We wanted to find the biaxial strain in the (100) plane at which TiTaSe2S2 (C2/m) had a mean nearest-neighbour distance of 2.487 Å, give or take 0.001 Å. For that we ran PBE+D3(BJ) in VASP. Only the settings -1.5, -0.75, 0, +0.75 and +1.5 % are admissible for the calculations.

At 0 %, the starting point, the calculation gave 2.475 Å. Since stretching a crystal usually moves its atoms apart, and our value was too low, we went to +0.75 % next. It came out at 2.482 Å.

From the last two runs, a linear estimate gave about +1.29 %. We could not run exactly there, so we took +1.5 % and got 2.488 Å. That fell inside the tolerance, and we were done after three runs.

Here are all the runs we just went through, in the order we did them.

| strain (%) | mean nearest-neighbour distance (Å) |
|---|---|
| 0 | 2.475 |
| 0.75 | 2.482 |
| 1.5 | 2.488 |